**RuO2 (rutile): adjusting the biaxial strain in the (001) plane to match a given strain normal to the plane**

Here is a search problem. For RuO2 (rutile), at which biaxial strain in the (001) plane does the strain normal to the plane come to -1.233 % within 0.200 %? The runs use PBEsol in the unnamed plane-wave code. The available settings are limited to -3, -1.5, +1.5 and +3 %.

As a starting point we take -1.5 %, which gives 1.121 %. With the result too high, we use a piece of physics: a crystal that is stretched in a plane usually gets thinner across it. That puts the next setting at +1.5 %, and the calculation gives -1.147 %. This is within the tolerance, so the search ends here.